The biaxial strain in its plane needed for a set electron affinity of Bi5SbS9 (single layer)

For Bi5SbS9 (single layer), find the biaxial strain in its plane that gives an electron affinity of 5.579 eV, within 0.010 eV. Method PBE, program VASP. Settings other than 0, +1, +2 and +3 % cannot be run.

Beginning at 0 %: 5.282 eV. Since the first run already sat at an end of the range and came out too low, the search can only move the other way. +2 % gives 5.492 eV. The last two points, joined by a straight line, give about +2.8 %. Closest available is +3 %, giving 5.577 eV. The target of 5.579 eV is met within tolerance, so the search stops here.